Goal: find, among 12 films that contain niobium, a crystal whose density of states near the Fermi level is 0.630 states/eV per atom within 0.020 states/eV per atom. Calculations use PBEsol in GPAW, one candidate at a time.

From earlier runs, the mean nearest-neighbour distance of each candidate is as follows.

```
candidate        crystal structure                     film  mean nearest-neighbour distance (Å)
Nb2AlC(11-20)             P6_3/mmc                    7.7 Å                                 2.28
Ti2NbAl3(10-10)              P-3m1                    7.8 Å                                 2.65
Ta2NbC3(001)                  Immm                    9.4 Å                                 2.16
ScNbGa2(110)                P4/mmm                    4.1 Å                                 2.79
Nb2CN(100)                    Imm2                    8.9 Å                                 2.13
NbAlN2(11-20)                 R-3m                    5.8 Å                                 1.98
TiNbO4(100)                  I-4m2                    3.9 Å                                 1.86
TiNb2(001)                       –  10 Å, Ti at the surface                                 2.76
NbNi3(100)                    Pmmn                    8.4 Å                                 2.49
NbWGe4(100)                   C2/m                   12.5 Å                                 2.68
Ta4Nb2C3(10-10)                  –   8 Å, Nb at the surface                                 2.14
NbGe2(001)                  I4/mmm                    8.5 Å                                 2.63
```

Among films that contain niobium, a larger mean nearest-neighbour distance has mostly gone with a higher density of states near the Fermi level in earlier results, so the choice is made with that in mind.

1. NbAlN2(11-20) is calculated first and gives 0.463 states/eV per atom.
2. The result lies below the target, so the search moves to a larger mean nearest-neighbour distance. Ta2NbC3(001), at 2.16 Å, gives 0.408 states/eV per atom.
3. This goes the wrong way, with Ta2NbC3(001) further from the target than the previous candidate. More than mean nearest-neighbour distance matters here, and the search carries on. With the value too low, NbNi3(100) comes next for its larger mean nearest-neighbour distance of 2.49 Å, and it gives 0.710 states/eV per atom.
4. With the value too high, Nb2AlC(11-20) comes next for its smaller mean nearest-neighbour distance of 2.28 Å, and it gives 0.636 states/eV per atom.

Nb2AlC(11-20) meets the target with 0.636 states/eV per atom, after four runs.